### The band gap of HfSiC2 (P6_3mc) as a function of pressure

Using PBEsol in VASP, we search for the pressure that gives HfSiC2 (P6_3mc) a band gap of 0.927 eV, within a tolerance of 0.005 eV. Keep in mind that the runs are limited to 0, 2.5, 5, 7.5 and 10 GPa.

We start at 0 GPa and get 1.005 eV. We started at the edge of the range and landed too high. From here the search can only go one way, so we try 5 GPa. This gives 0.955 eV. A linear estimate from the last two points puts the target near 7.8 GPa, so we run at 7.5 GPa, the closest setting, and get 0.928 eV. The run at 7.5 GPa gives 0.928 eV, close enough to 0.927 eV, and we stop after three runs.